The task is to find, among 11 sodium-doped crystals that contain oxygen, one with a change in volume per atom of 3.005 %, within 0.100 %. Candidates are calculated one after another with r2SCAN in the unnamed code. The table below gives the distance to the site's neighbours for each candidate, taken from earlier calculations.

| candidate | crystal structure | defect | mean distance to neighbours (Å) |
|---|---|---|---|
| SrTiO3 | I4/mcm | Na-doped, cell of 40 atoms | 2.1419 |
| MgGeO3 | R-3 | Na-doped, cell of 40 atoms | 2.2259 |
| SrCaTi2O6 | I-42m | Na-doped, cell of 40 atoms | 2.6744 |
| KCaCO3F | P-6m2 | Na-doped, cell of 28 atoms | 2.7621 |
| CaRuO3 | P6_322 | Na-doped, cell of 30 atoms | 2.4079 |
| Ag5Pb2O6 | P-31m | Na-doped, cell of 26 atoms | 2.2706 |
| Ag3SO4F | P-43m | Na-doped, cell of 36 atoms | 2.3927 |
| SrSiO3 | cubic perovskite | Na-doped, cell of 40 atoms | 2.5708 |
| Sr6TaO8 | Fm-3m | Na-doped, cell of 30 atoms | 2.6040 |
| InGaZnO4 | R3m | Na-doped, cell of 49 atoms | 2.3633 |
| KNbO3 | Amm2 | Na-doped, cell of 30 atoms | 2.8380 |

We can use a trend from earlier results for sodium-doped crystals that contain oxygen: those with a larger distance to the site's neighbours mostly show a smaller change in volume per atom. Na-doped KCaCO3F is the first candidate. Its result is −2.436 %. The value is too low. Na-doped SrTiO3, whose distance to the site's neighbours is smaller at 2.1419 Å, comes next and gives 2.962 %. The result is within the tolerance, so this is the crystal we were looking for.